This section looks for the biaxial strain in the (0001) plane at which AuSn (NiAs type) has an in-plane stress of 1.469 GPa. A deviation of 0.300 GPa is allowed. The calculations use AM05 in SIESTA. The calculations can only be done at -2, -1, +1 and +2 %.

The first run, at −2 %, gives −3.137 GPa.

So far the result is too low. Since more stretching needs more tensile stress, the next setting should be +1 %. The run with +1 % gives 1.511 GPa.

The result matches 1.469 GPa within the tolerance. So the search stops after two runs.

An interpolation between the runs gives about +0.97 % for exactly 1.469 GPa.